The biaxial strain in the (0001) plane at which the mean nearest-neighbour distance of Al2O3 (R3m) reaches 1.856 Å, within 0.001 Å, is sought here by calculations with r2SCAN in VASP. The settings considered here are restricted to -0.75, 0, +0.75 and +1.5 %.

The first run, at 0 %, yields 1.863 Å. It is known that stretching a crystal usually moves its atoms apart. With the current value too high, the calculation was therefore repeated at -0.75 %, which yielded 1.856 Å. With this value, the target of 1.856 Å is met within the tolerance, so the search was ended after two runs.